Using PBEsol in the unnamed code, candidates among 8 point defects in crystals that contain indium are calculated one by one until one has a maximum gap near the Fermi level within 0.050 eV of 1.523 eV. Earlier calculations give the following values of change in volume per atom for the candidates.

| candidate | crystal structure | defect | change in volume (%) |
|---|---|---|---|
| Y3InN4 | I4/mmm | Ga-doped, cell of 32 atoms | −0.3 |
| Ga5In2P7 | Imm2 | 10% Hg | 1.3 |
| Y3Al2GaIn2N8 | Cm | Ca-doped, cell of 32 atoms | −0.3 |
| Ga3InO6 | Cm | 16.7% Si | −1.3 |
| ZnInAsTe | R3m | Br-doped, cell of 28 atoms | 1.2 |
| Ba3In2O5F2 | I4/mmm | Pb-doped, cell of 24 atoms | 3.8 |
| Sc2Al2InN5 | R3m | Zn-doped, cell of 40 atoms | −1.1 |
| Sc3Ga2InN6 | Cm | C-doped, cell of 24 atoms | 1.0 |

Earlier results for point defects in crystals that contain indium show that those with a larger change in volume per atom mostly have a smaller maximum gap near the Fermi level. This guides the choice of the next candidate.

1. First comes Pb-doped Ba3In2O5F2. Its maximum gap near the Fermi level is 0.243 eV.
2. Since the value is too low, the search moves to a smaller change in volume per atom. The choice is Ga-doped Y3InN4 (−0.3 %), which gives 0.843 eV.
3. Below the target: a smaller change in volume per atom is needed, and Ga3InO6 with 16.7% Si, at −1.3 %, gives 1.500 eV.

This is the crystal that was looked for, so the search ends here.